## Selecting from crystals of space group P-31c that contain fluorine by lattice parameter a

Which of 11 crystals of space group P-31c that contain fluorine reaches a lattice parameter a of 5.92 Å, within 0.03 Å? To answer this, the lattice parameter a is computed with PBE+U in VASP for one candidate at a time. The mean atomic mass of every candidate is already known and is listed in the table below.

```
candidate  mean atomic mass (u)
CaNiAgF6                     36
CaCrAgF6                     35
NaSrNiF6                     31
BaCrAgF6                     46
BaNaFeF6                     37
SrCrAgF6                     40
LiFePdF6                     31
BaFeAgF6                     46
LiCrAgF6                     31
NaMnGaF6                     29
LiFeHgF6                     42
```

Earlier results for crystals of space group P-31c that contain fluorine indicate that a higher mean atomic mass mostly goes with a larger lattice parameter a, and the workflow uses this to choose among the candidates. The search starts with SrCrAgF6, and the calculation gives 5.82 Å. Since the result lies below the target, a crystal with a higher mean atomic mass is taken next: LiFeHgF6, at 42 u, which gives 5.25 Å. Here the rule of thumb fails: LiFeHgF6 moves the result away from the target, showing that the mean atomic mass alone does not determine it. The workflow continues with another candidate. With the last result too low, BaCrAgF6 is chosen next for its higher mean atomic mass of 46 u. Its calculation gives 5.92 Å. Since the result lies within the tolerance around the target of 5.92 Å, this crystal is the one sought, and the search is complete.